### Sifting through crystals of space group R-3 that contain oxygen for a given minimum direct gap

The search here runs through 11 crystals of space group R-3 that contain oxygen, looking for a minimum direct gap of 1.62 eV within 0.10 eV. Each candidate is calculated in turn with PBE, using Quantum ESPRESSO. Previous calculations supply the formation energy for all of the candidates, collected here.

```
candidate,formation energy (eV/atom)
La4Zr3O12,-3.45
CaLi2Si2O6,-2.45
La3AlO6,-3.21
Li2TaVO6,-2.44
TaNbAg2O6,-1.91
Li2TaNbO6,-2.63
MgGeO3,-2.08
Na2Pb6BiSbO12,-1.15
Na2MgSi2O6,-2.31
ScGaO3,-2.63
Li2MgSi2O6,-2.38
```

Earlier results for crystals of space group R-3 that contain oxygen show that those with a higher formation energy mostly have a smaller minimum direct gap, which helps guide the choice.

First up is MgGeO3, with a result of 3.82 eV. Above the target, then. Next in line is Na2Pb6BiSbO12, chosen for its higher formation energy of -1.15 eV/atom, and it gives 1.21 eV. To bring the value up, a crystal with a lower formation energy is chosen: TaNbAg2O6, at -1.91 eV/atom. It gives 1.65 eV. That matches the target of 1.62 eV, so this crystal is the one sought.